Worked example: searching crystals that contain sodium for a target density

The task: among 9 crystals that contain sodium, find one with a density of 3.91 g/cm³, give or take 0.20 g/cm³. Each candidate is calculated separately with PBEsol, using the unnamed code.

We already know the mean atomic mass of every candidate, as listed below.

| candidate | mean atomic mass (u) |
|---|---|
| NaW2S4 (P2/m) | 74.1 |
| NaBF4 (Cmcm) | 18.3 |
| Na4Co4As3P (Pmm2) | 48.6 |
| Na2VCS (P-6m2) | 28.2 |
| NaAgCl2 (P4/mmm) | 50.4 |
| Ba3Na3Bi2P (P-6) | 103.3 |
| NaLaTa2O7 (I-4m2) | 57.8 |
| Na3LiNb4O12 (C2) | 32.0 |
| NaPN2 (I-42d) | 20.5 |

For crystals that contain sodium, earlier results show the mean atomic mass and the density mostly rising together, so a higher mean atomic mass suggests a higher density. That guides our choice. As a first try we take NaBF4. The calculated density is 2.50 g/cm³. Since the result is too low, Na4Co4As3P comes next. Its mean atomic mass of 48.6 u is higher. The calculation gives 4.83 g/cm³. Drawing a straight line through the last two points, we expect the target near a mean atomic mass of 36.6 u. The closest candidate left is Na3LiNb4O12, at 32.0 u. Its result is 3.94 g/cm³. The result is close enough, so the search can stop here with this crystal.